**The band gap of sheets that contain carbon: locating a chosen value**

To find which of 10 sheets that contain carbon reaches a band gap of 1.1 eV within 0.1 eV, calculations with PBE+D3(BJ) in VASP 6.6.1 are made candidate by candidate.

For each candidate, earlier calculations give the mean nearest-neighbour distance shown in the table.

| candidate | form | mean nearest-neighbour distance (Å) |
|---|---|---|
| Ti2CO2 | single layer | 1.88 |
| NbSbC2 | turned 180°, Sb over Sb | 2.09 |
| TaPC2 | single layer | 1.95 |
| MnC2O6 | single layer | 1.36 |
| SiPbCS | 2 layers | 2.03 |
| BeSiTeC | 2 layers | 2.02 |
| GaCBr | parallel, Br over Br | 2.07 |
| FeRuTeC | single layer | 2.18 |
| GeC | single layer | 1.88 |
| Y2C2IBr | 2 layers | 2.21 |

The choice is guided by earlier results for sheets that contain carbon: in these, a larger mean nearest-neighbour distance mostly comes with a smaller band gap.

First comes NbSbC2, with a band gap of 0.2 eV. The value falls short, so the choice falls on a smaller mean nearest-neighbour distance: Ti2CO2 (1.88 Å) yields 1.1 eV. The crystal thus meets the target within the tolerance, and the search ended.